# Candidates among rubidium-doped crystals for a specified maximum gap near the Fermi level

This brief looks among 13 rubidium-doped crystals for one with a maximum gap near the Fermi level of 5.5 eV, with a tolerance of 0.1 eV. Runs use r2SCAN in the unnamed plane-wave code, one candidate at a time. I start from the changes in volume per atom of the candidates, which earlier calculations provide:

| candidate | crystal structure | defect | change in volume (%) |
|---|---|---|---|
| KNaMg2F6 | P4/mmm | Rb-doped, cell of 40 atoms | 0.834 |
| Li2O | Pnma | Rb-doped, cell of 48 atoms | 8.732 |
| BaWO4 | I4_1/a | Rb-doped, cell of 24 atoms | 1.585 |
| BaAgSeF | P4/nmm | Rb-doped, cell of 32 atoms | 1.131 |
| KNbO3 | P4mm | Rb-doped, cell of 40 atoms | 0.686 |
| BaO | NiAs type | Rb-doped, cell of 36 atoms | 0.472 |
| Cs2MnTe2 | C2/c | Rb-doped, cell of 30 atoms | −0.775 |
| BaY2O4 | spinel | Rb-doped, cell of 56 atoms | 0.344 |
| K2Na3Br5 | I4/mmm | Rb-doped, cell of 50 atoms | 0.863 |
| K3TaO8 | I-42m | Rb-doped, cell of 24 atoms | 1.794 |
| Ba2MgAs2 | Cmc2_1 | Rb-doped, cell of 30 atoms | 0.216 |
| KSn2Cl5 | I4/mcm | Rb-doped, cell of 32 atoms | 1.155 |
| Sr3V2O8 | R-3m | Rb-doped, cell of 52 atoms | 1.235 |

Earlier results for rubidium-doped crystals show that those with a larger change in volume per atom mostly have a larger maximum gap near the Fermi level. I use this to guide the choice.

My first run is for Rb-doped BaAgSeF. The maximum gap near the Fermi level is 1.8 eV. That is too low, so I turn to a crystal with a larger change in volume per atom: Rb-doped Li2O, at 8.732 %. It gives 5.5 eV. The result is close enough to 5.5 eV. I take this crystal as the answer.